### Which biaxial strain in the (010) plane gives the mean nearest-neighbour distance we want for KY2AgO4 (C2/m)

We want the biaxial strain in the (010) plane at which KY2AgO4 (C2/m) has a mean nearest-neighbour distance of 2.315 Å, to within 0.002 Å. To find it we run PBEsol in VASP at several settings. Runs are possible only at -2.4, -1.6, -0.8 and 0 %.

We start at 0 % and get 2.350 Å. The value so far is too high. Since stretching a crystal usually moves its atoms apart, the next setting to try is -1.6 %, which gives 2.326 Å. Fitting a straight line to the last two runs gives an estimate of about -2.33 %. We take -2.4 %, as close as we can get, and obtain 2.314 Å. This is within the tolerance, and the search is complete after three runs.